# ScAl2GaN4 (Cm): setting the lattice parameter c by adjusting the pressure

To find the pressure at which ScAl2GaN4 (Cm) has a lattice parameter c of 5.5720 Å (within 0.0050 Å), I did a series of PBE runs with VASP 6.6.1. Bear in mind that the only settings available for runs are 0, 2.5, 5, 7.5 and 10 GPa.

To begin with I did a run at 10 GPa and got 5.5260 Å. Because pressure usually shortens the lattice parameters, a value that is too low tells you which side of the range to search. I therefore went to 5 GPa and got 5.5694 Å. That falls within the tolerance, so no further runs were needed.